A crystal with a target surface energy among films with (11-20) faces

I wanted to find, among 14 films with (11-20) faces, one with a surface energy of 1.51 J/m² give or take 0.07 J/m². Each candidate was calculated in turn with PBEsol in VASP.

For each candidate, the mean nearest-neighbour distance is known from earlier calculations and is shown below.

| candidate | crystal structure | film | mean nearest-neighbour distance (Å) |
|---|---|---|---|
| SrGaCu2(11-20) | R-3m | 6.4 Å | 2.579 |
| ZnCdAsI(11-20) | R3m | 6.6 Å | 2.489 |
| MgZn3CdS5(11-20) | R3m | 3.9 Å | 2.278 |
| LiOsO3(11-20) | R3c | 5.0 Å | 1.870 |
| NbMoAs2(11-20) | P-6m2 | 6.3 Å | 2.440 |
| AlGaAsN(11-20) | R3m | 7.0 Å | 2.021 |
| EuZn2AsP(11-20) | P3m1 | 8.2 Å | 2.500 |
| KSr2AsI2(11-20) | P-6m2 | 4.5 Å | 3.141 |
| AlIn4AsP4(11-20) | R3m | 6.2 Å | 2.484 |
| VSiC2(11-20) | R3m | 7.7 Å | 1.854 |
| TiAl2Co(11-20) | R3m | 7.1 Å | 2.410 |
| MnZnTe2(11-20) | R3m | 6.5 Å | 2.610 |
| Pb2SeS(11-20) | P3m1 | 5.0 Å | 2.734 |
| RuMoN2(11-20) | P6_3/mmc | 5.7 Å | 2.020 |

I chose the next candidate using a trend from earlier results: for films with (11-20) faces, a larger mean nearest-neighbour distance mostly means a lower surface energy.

First I calculated SrGaCu2(11-20) and got 1.06 J/m². The value is too low, so TiAl2Co(11-20) is tried next for its smaller mean nearest-neighbour distance of 2.410 Å. It gives 1.50 J/m². So this crystal is the answer, after two runs.